### Crystals of space group R3m: matching a target Debye temperature

Among 11 crystals of space group R3m, one with a Debye temperature of 435.5 K is sought. The tolerance is 10.0 K. Candidates are calculated one after the other with SevenNet-0 in SevenNet.

Each candidate already has a calculated mean nearest-neighbour distance. The values are as follows.

```
candidate    mean nearest-neighbour distance (Å)
AlInCdO4                                   2.018
HfTiC                                      2.178
AlAuTe2                                    2.663
SrZrNi2Sb2                                 2.665
YAgSO                                      2.447
Hf2Ti2MoN5                                 2.175
Al2Ga5SbAs6                                2.490
MgAlGa3CdO8                                1.990
GaIn6P7                                    2.534
Cd3PbSe4                                   2.718
Si8Ge5C                                    2.307
```

The candidates are crystals of space group R3m. For such crystals of space group R3m, earlier results link a larger mean nearest-neighbour distance with a lower Debye temperature in most cases. The choice relies on this link.

1. The first candidate is SrZrNi2Sb2. Its Debye temperature comes out at 230.8 K.
2. The result is too low. Next comes Hf2Ti2MoN5, with a smaller mean nearest-neighbour distance of 2.175 Å. Its value is 433.0 K.

It matches the target of 435.5 K. The search stops after two runs.